Calculations with the unnamed plane-wave code at the r2SCAN level are used to find the biaxial strain in the (0001) plane at which Sn2SeS3 (R-3m) has a minimum direct gap of 1.104 eV ± 0.006 eV. Calculations are available only at -2.4, -1.2, 0, +1.2 and +2.4 %.

A first calculation at 0 % gives 1.077 eV. Since the result falls short of the target and one run cannot show the trend, -2.4 % is tried next. Result: 1.136 eV. Fitting a straight line to the last two results puts the target near -1.1 %. The run at -1.2 %, the closest available setting, gives 1.106 eV. This value meets the target within the tolerance, and the search is finished after three runs.